I looked for one of 9 crystals that contain silicon with a volume per atom of 13.64 Å³ within 0.10 Å³, calculating the candidates one by one with revPBE in the unnamed code.

Here are the candidates with their mean atomic mass, which we already know:

| candidate | structure | mean atomic mass (u) |
|---|---|---|
| SiGe5N8 | Pm | 35.95 |
| NiPdSiGe | Pmn2_1 | 66.46 |
| Lu2Ni3Si5 | Ibam | 66.64 |
| NiSi2 | fluorite | 38.29 |
| Lu2Co3Si5 | Ibam | 66.72 |
| Si3Sn | P-4m2 | 50.74 |
| SiGe4SnN8 | R3m | 39.24 |
| Ti3Co3SiGe2 | P-62m | 54.86 |
| Nb2VSi6 | C222 | 45.03 |

For crystals that contain silicon, previous results suggest that where the mean atomic mass is higher, the volume per atom is mostly larger too. I let that guide the search. First up was Si3Sn, at 24.26 Å³. Too high, so I moved to a crystal with a lower mean atomic mass, namely SiGe5N8 (35.95 u), which gave 12.53 Å³. Going by a straight line through the last two results, the target should lie at a mean atomic mass near 37.35 u. I chose NiSi2 (38.29 u), the closest of those not yet tried, and got 13.63 Å³. So this is the crystal in question, and the search ended after three runs.